This section determines the thickness of a film with (110) faces at which the surface energy of HfN (rock salt) reaches 2.676 J/m², within 0.003 J/m², using PBE calculations in Quantum ESPRESSO 7.5. Runs can be carried out at 4.8, 6.4, 8 and 9.6 Å, and at no other setting.

The first run, at 9.6 Å, gives 2.580 J/m². The value from the first run, made at the end of the available range, is too low. The search accordingly moves to the settings that remain on one side, beginning with 6.4 Å, which gives 2.684 J/m².

The runs at 6.4 Å and 9.6 Å enclose the target. An intermediate setting, 8 Å, gives 2.677 J/m². With the result inside the tolerance, the search is complete after three runs.